At which share of Co replaced by Au does the lattice parameter a of Co (hcp) come to 2.535 Å, within 0.002 Å? This is determined with MACE-MPA-0 in MACE. No settings other than 0, 2.78, 4.17 and 6.25 % were considered in the runs.

The first calculation, at 0 %, results in 2.497 Å.

A value that is too low was obtained in the first run, which used the extreme setting. Only one side is therefore left, and 2.78 % is run next, giving 2.514 Å.

A linear estimate from the last two runs places the target at about 6.2 %, so the nearest available setting, 6.25 %, is used. It gives 2.534 Å.

The target of 2.535 Å is met within the tolerance, and the search is stopped.